## Searching among crystals that contain iridium for a crystal with a chosen band gap

This search looks among 9 crystals that contain iridium for a band gap of 1.098 eV within 0.010 eV. Each candidate is calculated in turn with mBJ in VASP. The crystal structures used here had been relaxed beforehand with r2SCAN.

Each candidate comes with a known mean atomic mass, listed here.

```
candidate       structure  mean atomic mass (u)
TiIrSb       half-Heusler                120.62
TaIrSn       half-Heusler                163.96
TaIrSi       half-Heusler                133.75
Ti4Co3IrSb4         P-43m                 87.29
Hf4CoIr3Sb4         P-43m                153.05
TaIrGe       half-Heusler                148.60
Ti2CoIrSb2          P-4m2                 98.40
Ti4CoIr3Sb4         P-43m                109.51
IrAs2              P2_1/c                114.02
```

Guiding the choice is a rule from earlier results for crystals that contain iridium: a higher mean atomic mass mostly comes with a larger band gap.

1. Starting with TaIrSn, the calculation gives 1.115 eV.
2. Since the result is too high, Hf4CoIr3Sb4 is chosen next for its lower mean atomic mass of 153.05 u, and it gives 1.256 eV.
3. The result for Hf4CoIr3Sb4 moved away from the target, against the rule of thumb, so mean atomic mass is not all that counts. The search goes on. Since the result is too high, TaIrSi is chosen next for its lower mean atomic mass of 133.75 u, and it gives 0.956 eV.
4. Joining the last two results by a straight line gives a mean atomic mass of about 142.89 u. TaIrGe, with 148.60 u, is nearest among those left and yields 1.101 eV.

Being within the tolerance, this crystal concludes the search.